## Lattice parameter a of In2O3 (R-3c) as a function of share of In replaced by Ga

For In2O3 (R-3c), the share of In replaced by Ga is varied until the lattice parameter a is within 0.0300 Å of 5.4059 Å. The runs use PBEsol in ABINIT 10.8.3. Only the following settings can be computed: 0, 25, 50, 75 and 100 %.

Starting at 75 %, the result is 5.1308 Å. Since the result is too low and the direction of change is unknown from one point, a run at 50 % is added. It yields 5.2640 Å. A straight line through the last two runs reaches the target at about 23 %. The nearest available setting is 25 %, which gives 5.3907 Å. This meets the target within the tolerance. The search ends after three runs.

For reference, all runs are tabulated below in the order of execution.

| share replaced (%) | a (Å) |
|---|---|
| 75 | 5.1308 |
| 50 | 5.2640 |
| 25 | 5.3907 |